Biaxial strain in the (110) plane required for a target density in NiSi2 (fluorite)

Calculations with PBEsol in CP2K were used to find the biaxial strain in the (110) plane at which the density of NiSi2 (fluorite) came to 4.96 g/cm³, to within 0.01 g/cm³. Runs were available for -2.4, -1.6, -0.8 and 0 %, and only for these.

Starting at 0 %, the calculation returned 4.85 g/cm³. The value so far was too low. Because stretching a crystal usually lowers its density, the next run used -1.6 %, which gave 4.93 g/cm³. The straight line through the last two points crossed the target at about -2.20 %. At -2.4 %, the nearest setting, the result was 4.96 g/cm³. This was within the tolerance, and the search ended after three runs.